**Search over biaxial strain in the (100) plane for a prescribed band gap of GaCuAsCl (I2_12_12_1)**

Target: band gap of GaCuAsCl (I2_12_12_1) equal to 0.30 eV, tolerance 0.01 eV. Variable: biaxial strain in the (100) plane. Method: PBE. Program: Quantum ESPRESSO. Runs are available only at the following settings: -2.4, -1.6, -0.8 and 0 %.

First run: setting 0 %, result 0.20 eV.

The initial run, at the outermost available setting, gave a value that is too low. One side of the range is left. −0.8 % is tried next and yields 0.23 eV.

Assuming a linear dependence between the last two runs gives −2.67 %. The closest setting available, −2.4 %, yields 0.30 eV.

This is within the tolerance, and the search ends.